Using RPBE+D3+SOC in GPAW 26.7.0, I look for the pressure at which GaP (zinc blende) reaches a minimum direct gap of 2.100 eV, within 0.007 eV. Structures had been relaxed with PBEsol prior to these runs. The settings I can compute are limited to 0, 0.5, 1 and 1.5 GPa.

Starting at 0 GPa, I get 2.056 eV. My first run used the setting at one end of the range, and its result came out too low. That leaves only settings on one side, so I ran 1 GPa next, which gives 2.152 eV. Fitting a straight line to the last two runs, I expect the target near 0.46 GPa. The run at 0.5 GPa, the nearest option, gives 2.104 eV. That meets the target: at 0.5 GPa, the value is 2.104 eV, after three runs.